This search looks for a crystal among 9 crystals that contain antimony whose mean nearest-neighbour distance comes to 2.2998 Å, to within 0.0300 Å. Each is calculated in turn with WC in Quantum ESPRESSO.

Known mean atomic mass for each candidate:

```
candidate     structure  mean atomic mass (u)
AlSb        zinc blende                 74.37
NiSb          NiAs type                 90.23
AlSb               Immm                 74.37
ScNiSb     half-Heusler                 75.14
LiAgSnSb2         P-4m2                 95.41
AlGaSbP            P3m1                 62.36
Ga3SbN4           P-43m                 48.37
AlGaSbN            P3m1                 58.12
AlGaSbAs           P3m1                 73.35
```

Earlier results on crystals that contain antimony show a trend: where mean atomic mass is higher, mean nearest-neighbour distance is mostly larger. Candidates are chosen with this in mind. Starting point AlGaSbAs, result 2.5176 Å. This is too high, so a crystal with a lower mean atomic mass comes next: AlGaSbP, whose mean atomic mass is 62.36 u. It gives 2.4482 Å. Result too high. Next candidate AlGaSbN, mean atomic mass 58.12 u, lower than before. Result 2.1115 Å. After three runs, the search stops here. The trend in the results and the search rule place the wanted mean atomic mass between 58.12 u and 62.36 u, and no untried crystal has a value there. The nearest was AlGaSbP's, at 2.4482 Å.